# Pressure as a control parameter for the volume per atom of TaAl2 (P6_222)

The pressure at which the volume per atom of TaAl2 (P6_222) reaches 14.898 Å³, within 0.080 Å³, was determined from AM05 calculations performed with VASP. Only the settings 0, 4, 8, 12 and 16 GPa could be sampled in the calculations.

A first run at 0 GPa gave 16.427 Å³. The value obtained so far was too high. Since pressure lowers the volume per atom, the search moved to 8 GPa, which gave 15.588 Å³.

The target is reached at about 14.6 GPa according to a straight line through the last two results. At 16 GPa, the closest available setting, 14.920 Å³ was found. This is within the tolerance, and the search was therefore ended.